The band gap of 14 crystals that contain scandium is calculated one candidate at a time, with PBEsol in Quantum ESPRESSO, until one comes within 0.100 eV of 1.914 eV. Values of mean nearest-neighbour distance from earlier calculations are available for all candidates and are given below.

\begin{tabular}{lr}
\hline
candidate & mean nearest-neighbour distance (Å) \\
\hline
LaSc6AlN8 (C2/m) & 2.14 \\
ScAsO4 (I-4) & 1.75 \\
Sc2ZnSi (P4/mmm) & 2.83 \\
MgSc2Tl (Heusler) & 3.05 \\
Y2ScAlN4 (C2/m) & 2.24 \\
Sc3Ga2N5 (Immm) & 2.15 \\
Li3Sc (Immm) & 2.84 \\
Sc2AlInN4 (P-4m2) & 2.04 \\
ScV2IN2 (P-6m2) & 2.13 \\
ScGaCu2O4 (Imm2) & 1.88 \\
ScTiBi2O6 (R3) & 2.07 \\
YSc2InN4 (R-3m) & 2.28 \\
La2YScO6 (Amm2) & 2.19 \\
ScPbS2 (P4/mmm) & 2.78 \\
\hline
\end{tabular}

Previous results for crystals that contain scandium show mean nearest-neighbour distance and band gap varying in opposite directions in most cases, those with a larger mean nearest-neighbour distance having a smaller band gap. This was used to direct the search.

1. MgSc2Tl is calculated first and gives 0.000 eV.
2. This result is too low, so a crystal with a smaller mean nearest-neighbour distance is taken next: YSc2InN4, with 2.28 Å. It gives 0.661 eV.
3. The value falls short of the target. The next candidate therefore has a smaller mean nearest-neighbour distance: ScGaCu2O4, at 1.88 Å, which gives 1.423 eV.
4. The result lies below the target, so ScAsO4, whose mean nearest-neighbour distance is smaller at 1.75 Å, is calculated next. It yields 4.607 eV.

Within the set of candidates, the search produced no match. According to the results and the rule governing the search, a mean nearest-neighbour distance between 1.75 Å and 1.88 Å would be required. No untried candidate has a value in this interval. The result closest to it was 1.423 eV, for ScGaCu2O4.